I wanted to find out which of 13 crystals that contain tin had a density of states near the Fermi level of 0.65 states/eV per atom, within 0.02 states/eV per atom. The candidates were calculated one at a time with LDA in GPAW 26.7.0. Before these calculations, all structures had been relaxed with r2SCAN+rVV10.

For all candidates, the mean atomic mass was already available, as shown in the table.

```
candidate         mean atomic mass (u)
MoSnTe4 (P3m1)                   120.8
SnBiBr (P3m1)                    135.9
Sn2TeSe3 (P3m1)                  100.3
MoSnTeSe3 (P3m1)                  96.5
MgSnTeSe (P-6m2)                  87.4
SiSn3C2 (P3m1)                    68.0
SnO (P4/nmm)                      67.4
MoSnS4 (P2/m)                     57.1
MoSnS4 (P3m1)                     57.1
ReSnS4 (P2/m)                     72.2
ReSnSe4 (P2/m)                   103.5
CdSnTeSe (Pm)                    109.4
TiSn2S6 (P-31m)                   53.1
```

Earlier results for crystals that contain tin showed that those with a higher mean atomic mass mostly had a higher density of states near the Fermi level, and this was used to guide the choice of candidates. The first candidate was MgSnTeSe, with a calculated density of states near the Fermi level of 0.54 states/eV per atom. Because the result was too low, the search turned to a higher mean atomic mass. Sn2TeSe3, with a mean atomic mass of 100.3 u, gave 0.52 states/eV per atom. With Sn2TeSe3, the value moved away from the target instead of toward it. This showed that the mean atomic mass alone did not decide the result, and the search was continued. Because the result was too low, the search turned to a higher mean atomic mass. MoSnTe4, with a mean atomic mass of 120.8 u, gave 0.65 states/eV per atom. Since this was close enough to 0.65 states/eV per atom, this crystal was the one looked for and the search ended after three runs.